Which of the 11 crystals that contain germanium reaches a formation energy of -1.50 eV/atom, within 0.10 eV/atom? The candidates are calculated in turn with SevenNet-l3i5, using SevenNet. The table below lists the mean nearest-neighbour distance of every candidate, taken from earlier calculations.

| candidate | structure | mean nearest-neighbour distance (Å) |
|---|---|---|
| Hf4Si2GeSnO16 | P-4m2 | 1.8099 |
| Si3GeSn2 | P3m1 | 2.4946 |
| ZnCdGe2O6 | R3 | 1.9516 |
| HfSiGeSnO8 | Imm2 | 1.8803 |
| Mg2GeSe2O2 | Cm | 2.0189 |
| ZnCo2Ge | Heusler | 2.4871 |
| Sr2Si2GeO8 | P4bm | 1.7859 |
| Co3NiSi3Ge | R3 | 2.3465 |
| Ge2Sn5C3 | P3m1 | 2.3807 |
| Ni8SiGe3 | P-6m2 | 2.3715 |
| Cu2Ge | antifluorite | 2.4646 |

In earlier results for crystals that contain germanium, the mean nearest-neighbour distance and the formation energy mostly rise together: a larger mean nearest-neighbour distance goes with a higher formation energy. This is used to select the next candidate. We begin with Sr2Si2GeO8, which gives -2.64 eV/atom. This is too low, so a crystal with a larger mean nearest-neighbour distance is chosen next: ZnCdGe2O6, with a mean nearest-neighbour distance of 1.9516 Å. It gives -1.48 eV/atom. Since this is within the tolerance, this crystal is the one that was looked for.